Adjusting the biaxial strain in the (010) plane to bring NaLi2F3 (P2/m) to a target in-plane stress

Search for the biaxial strain in the (010) plane that brings the in-plane stress of NaLi2F3 (P2/m) to -0.9 GPa, within 0.1 GPa, using PBEsol calculations in VASP. Only -1, -0.5, +0.5 and +1 % can be run, and nothing else is available.

At -0.5 % the result is -0.7 GPa. The result is too high, and more stretching needs more tensile stress. Moved to -1 % accordingly, which gives -1.3 GPa. Search ended without a match. The target (-0.9 GPa) falls between the results for -1 % and -0.5 %, which are adjacent settings, yet both are outside tolerance. -0.5 % comes nearest with -0.7 GPa. Linear interpolation puts the target at roughly -0.67 %.